**A search among crystals of space group Fm-3m that contain fluorine for a crystal with a given longitudinal speed of sound**

Which of 11 crystals of space group Fm-3m that contain fluorine has a longitudinal speed of sound of 2.315 km/s, within 0.100 km/s? We answer this by calculating one candidate at a time with PBEsol in VASP 6.6.1. We begin from values obtained in earlier calculations. The volume per atom of each candidate is shown below.

| candidate | volume per atom (Å³) |
|---|---|
| Cs2PdF6 | 19.853 |
| K2NaAlF6 | 13.374 |
| Tl2SiF6 | 16.457 |
| Cs2CdPbF6 | 19.926 |
| Na2MnF6 | 12.411 |
| CaSiF6 | 15.262 |
| K2MgZnF6 | 13.004 |
| K2NaRhF6 | 14.532 |
| Cs2PtF6 | 20.035 |
| Cs2NiF6 | 19.103 |
| CsKMg2F6 | 13.689 |

The choice is guided by earlier results for crystals of space group Fm-3m that contain fluorine. In those, crystals with a larger volume per atom mostly show a lower longitudinal speed of sound.

The first candidate is Na2MnF6. Its longitudinal speed of sound comes out as 3.779 km/s. Since we are above the target, we move to a larger volume per atom. K2NaRhF6, at 14.532 Å³, gives 4.706 km/s. The result for K2NaRhF6 moved away from the target, against the rule of thumb. So the volume per atom is not all that counts. We continue the search. Since we are above the target, we move to a larger volume per atom. Cs2NiF6, at 19.103 Å³, gives 2.636 km/s. A straight line through the two latest points gives a volume per atom of about 19.812 Å³. The nearest candidate left is Cs2PdF6 (19.853 Å³), which gives 2.435 km/s. Too high. The next candidate should have a larger volume per atom, so we take Cs2PtF6, whose volume per atom is 20.035 Å³. Result: 2.255 km/s. Cs2PtF6 meets the target of 2.315 km/s with 2.255 km/s. The search took five runs.